Which of 8 crystals of the CsCl type has an effective electron mass of 0.27 mₑ, within 0.01 mₑ? We calculate the effective electron mass for one candidate at a time with PBEsol in GPAW 26.7.0.

Each candidate's minimum direct gap has been calculated before, and the values are gathered here.

```
candidate,minimum direct gap (eV)
KBr,4.27
CsI,3.92
TlI,1.71
RbBr,4.20
CsBr,4.44
CsAu,1.29
TlBr,1.53
TlCl,1.72
```

Among crystals of the CsCl type, earlier results indicate that the minimum direct gap and the effective electron mass tend to rise together. This is used to guide the choice. Our first calculation, for CsAu, yields 0.22 mₑ. The value falls short, so we move to TlCl, with a larger minimum direct gap of 1.72 eV, and obtain 0.20 mₑ. Against the rule of thumb, the result for TlCl moved away from the target, so the minimum direct gap is clearly not all that counts. The search continues. With the result below the target, we try CsI, whose minimum direct gap of 3.92 eV is larger. Its result is 0.27 mₑ. This is the crystal we were looking for, so the search stops here.